**Search for the share of In replaced by Ga that gives AlIn3O6 (R3) a target elastic constant C11**

Target: an elastic constant C11 of 321.3 GPa for AlIn3O6 (R3), within 4.0 GPa, reached by adjusting the share of In replaced by Ga. Each run is a MACE-MPA-0 calculation in MACE. Runs are restricted to the settings 0, 33.3, 66.7 and 100 %.

The search begins at 66.7 %, which gives 331.9 GPa. The value is too high, and the direction to go is not yet clear. A second run at 100 % gives 381.3 GPa. The last change moved away from the target, so the other side is tried: at 33.3 %, 320.3 GPa is obtained. This result lies within the tolerance, so no further runs are needed. Total: three runs. Exactly 321.3 GPa would be expected at about 36.2 %, interpolating between runs.